## Matching a wanted mean nearest-neighbour distance within crystals that contain gold

PBEsol calculations in the unnamed code, one candidate at a time, are used to find which of 14 crystals that contain gold has a mean nearest-neighbour distance of 2.83 Å to within 0.02 Å.

Already available for all candidates is the mean atomic mass:

| candidate | mean atomic mass (u) |
|---|---|
| In4Ni7Au (P2/m) | 88.9 |
| Au4SiPbAs2P2 (Amm2) | 123.5 |
| In2CuAu (P-3m1) | 122.5 |
| In3Au (P6_3/mmc) | 135.4 |
| Mn2FeAuO6 (R3) | 45.9 |
| CoAu2Pd3Sn2 (Pmm2) | 126.2 |
| AuPd3 (Pmm2) | 129.1 |
| CdAgAuSiS4 (I-4) | 71.7 |
| MnAu (CsCl type) | 126.0 |
| ScZnAu (Cmcm) | 102.4 |
| ZnAu2GeTe4 (I-4) | 130.3 |
| AlIn3Au2Sb6 (C222) | 124.7 |
| InAu2Sn2Pb (R3m) | 158.9 |
| Ti2CuAuSi4 (P-4m2) | 58.6 |

In earlier results for crystals that contain gold, mean atomic mass and mean nearest-neighbour distance mostly rise together: a higher mean atomic mass goes with a larger mean nearest-neighbour distance. The next candidate is chosen on that basis.

AlIn3Au2Sb6 is calculated first and gives 2.70 Å.

Too low. In3Au, whose mean atomic mass is 135.4 u, is higher in mean atomic mass and gives 2.83 Å.

The result is close enough to 2.83 Å, and the search ends with this crystal.